For TiO2 (Pnma), we want to find the biaxial strain in the (100) plane at which the band gap comes to 5.19 eV, within 0.01 eV. We answer this with calculations using DD-RSH-CAM in VASP 6.6.1. The crystal structures used here were relaxed beforehand with a different method, r2SCAN. To answer this, we work with a short list of settings: -1.2, 0, +1.2 and +2.4 %. No other settings can be used for the runs.

As a starting point we choose 0 %, and the calculation gives 5.23 eV. The result is higher than we want, but one run cannot tell us the direction to take. We therefore make a second run at +2.4 %, which gives 5.14 eV. A linear estimate from the last two runs puts the target at about +1.1 %. The nearest setting we can use is +1.2 %, which gives 5.19 eV. This is close enough to the target of 5.19 eV, so the search ends after three runs.